Among 12 films with (010) faces, the one with an electron affinity of 4.134 eV, within 0.090 eV, is sought. The electron affinity is calculated with PBE in Quantum ESPRESSO for one candidate at a time.

Below, each candidate is listed with its band gap from earlier calculations.

```
candidate	crystal structure	film	band gap (eV)
Zr2WO6(010)	–	8 Å, W at the surface	1.50
LiLa2RuO6(010)	P2_1/c	8.7 Å	0.49
Pb6Se5S(010)	C2/m	13.1 Å	0.95
YSc2AlN4(010)	C2/m	6.4 Å	0.96
MgZnO2(010)	Cm	8.3 Å	2.09
Al2GaAsP2(010)	Imm2	7.9 Å	1.20
La2LuYO6(010)	Cm	7.6 Å	2.82
CdSn2Te2Se(010)	P2_1/m	6.6 Å	0.48
Al2GaInN4(010)	Cm	6.5 Å	1.58
Ga5InAs6(010)	Cm	18.6 Å	0.53
Si4SO7(010)	–	9 Å, S at the surface	1.05
Ga3AlN4(010)	Cm	4.8 Å	1.39
```

Earlier results for films with (010) faces show that those with a larger band gap mostly have a smaller electron affinity. This is used to guide the choice of candidates.

The search starts with Al2GaInN4(010), which gives 4.026 eV. A smaller band gap is sought in the next candidate because the last result lies below the target. This leads to Zr2WO6(010), with 1.50 eV, which gives 4.034 eV. This result is below the target, so a crystal with a smaller band gap is taken next: Ga3AlN4(010), whose band gap is 1.39 eV. It gives 4.127 eV. This crystal is therefore accepted as the one looked for, and the search is concluded.